# Screening crystals that contain niobium for a target longitudinal speed of sound

We look among 9 crystals that contain niobium for one with a longitudinal speed of sound of 5.572 km/s, within 0.100 km/s. The longitudinal speed of sound is calculated for one candidate at a time, with SevenNet-0 in SevenNet.

The known mean atomic masses of the candidates are as follows.

| candidate | structure | mean atomic mass (u) |
|---|---|---|
| NbAlO4 | Pbcn | 30.65 |
| Zr2Nb3N5 | C2/m | 53.12 |
| TaNbC2 | P-6 | 74.47 |
| NbW2Mo | P2/m | 139.13 |
| SrNb2PbO6 | P4/mmm | 57.66 |
| La2NbVO8 | I-4 | 45.80 |
| Nb3Co | Pm-3n | 84.41 |
| Nb3Al3C5 | P6_3/mmc | 38.16 |
| Nb5VNi2 | P-4m2 | 79.11 |

In earlier results for crystals that contain niobium, a lower longitudinal speed of sound mostly comes with a higher mean atomic mass. Candidates are chosen with this in mind. The first candidate is TaNbC2. Its longitudinal speed of sound comes out at 6.326 km/s. Too high, so a crystal with a higher mean atomic mass is tried: Nb3Co, at 84.41 u, which gives 5.594 km/s. This crystal is the one sought, and the search stops.